### A target substitution energy among cadmium-doped crystals

Which of 11 cadmium-doped crystals has a substitution energy of 1.12 eV, within 0.10 eV? The substitution energy is calculated with PBEsol in the unnamed plane-wave code, one candidate at a time.

For each candidate, the change in volume per atom comes from earlier calculations. They are listed below.

| candidate | crystal structure | defect | change in volume (%) |
|---|---|---|---|
| GaInSb2 | Cm | Cd-doped, cell of 24 atoms | -0.88 |
| AlGa2SbAs2 | P3m1 | Cd-doped, cell of 24 atoms | 0.88 |
| WSi2 | I4/mmm | Cd-doped, cell of 27 atoms | 2.16 |
| Si3N4 | P6_3/m | Cd-doped, cell of 42 atoms | 3.45 |
| Ba2In2O5 | Ima2 | Cd-doped, cell of 36 atoms | 0.23 |
| ZnAg2SiO4 | Pc | Cd-doped, cell of 32 atoms | 2.08 |
| CuAu | P4/mmm | Cd-doped, cell of 32 atoms | 0.40 |
| Ca3InO | Pm-3m | Cd-doped, cell of 35 atoms | -0.52 |
| Cu2AgPS4 | I-42m | Cd-doped, cell of 32 atoms | 3.37 |
| CuAgHgGeTe4 | I-4 | Cd-doped, cell of 40 atoms | -0.01 |
| GaInAs2 | R3m | Cd-doped, cell of 28 atoms | 0.81 |

Earlier results for cadmium-doped crystals show a pattern. Those with a larger change in volume per atom mostly have a higher substitution energy. That helps steer the search.

The search opens with Cd-doped Si3N4. Its substitution energy is 8.33 eV. The result is too high. The next pick is Cd-doped GaInSb2, with a smaller change in volume per atom of -0.88 %. It returns 0.42 eV. A straight line through the last two results puts the target at a change in volume per atom of about -0.50 %. Of the candidates left, Cd-doped Ca3InO comes nearest, at -0.52 %. It gives 1.06 eV. This crystal matches 1.12 eV closely enough. The search is over.